**Mg2ZnO3 (C2/m): choosing the share of Mg replaced by Cd to reach a given formation energy**

The question here is at which share of Mg replaced by Cd the formation energy of Mg2ZnO3 (C2/m) reaches −1.820 eV/atom, within 0.060 eV/atom. I answered it with PBEsol calculations in VASP 6.6.1. I could run the calculations only at the following settings: 0, 25, 50, 75 and 100 %.

At 0 %, the first calculation yielded −2.350 eV/atom. At the extreme setting used first, the result came out too low. This left settings on one side only, and the following run, at 50 %, gave −1.701 eV/atom.

The results at 0 % and 50 % enclose the target. A run at 25 %, between them, gave −2.002 eV/atom. This search found no suitable setting. For the neighbouring settings 25 % and 50 %, the results lie on either side of −1.820 eV/atom, each outside the tolerance. I take 50 %, at −1.701 eV/atom, as the closest, and linear interpolation suggests about 40 %.